**Screening crystals of space group Cm that contain oxygen by their transverse speed of sound**

We wish to identify which of 13 crystals of space group Cm that contain oxygen comes within 0.1 km/s of a transverse speed of sound of 1.7 km/s. Each candidate is calculated separately in MACE 0.3.16 with MACE-MPA-0. Before we begin, we collect the known values of mean atomic mass for all candidates in a table.

| candidate | mean atomic mass (u) |
|---|---|
| LaTa2AlO8 | 54.65 |
| MgCdSn2O6 | 47.01 |
| Si2Ge2SN4O | 30.55 |
| Na4SiGeO6 | 24.06 |
| MgTi2ZnO6 | 28.14 |
| CaMgMn3O8 | 27.48 |
| Y2HfSiO7 | 45.13 |
| Ti3NbO8 | 30.37 |
| MgZnGe2O6 | 33.09 |
| Zn3CdO4 | 46.57 |
| ZnCdGe2O4 | 48.38 |
| Mg3CdO4 | 31.17 |
| Zn2Al3InO8 | 32.47 |

Within crystals of space group Cm that contain oxygen, earlier results show that the transverse speed of sound is mostly lower when the mean atomic mass is higher. This observation guides the choice that follows.

The first candidate is ZnCdGe2O4, with a calculated transverse speed of sound of 1.4 km/s.

The result lies below the target. We therefore turn to Zn3CdO4, which has a lower mean atomic mass of 46.57 u, and obtain 2.3 km/s.

Since the value is too high, the next candidate should have a higher mean atomic mass. We take MgCdSn2O6 (47.01 u) and find 2.2 km/s.

In summary, the search closes without a result. The results so far and the guiding rule point to a mean atomic mass between 47.01 u and 48.38 u, but no untried candidate lies in that range. Across three runs, the closest value was 1.4 km/s, obtained for ZnCdGe2O4.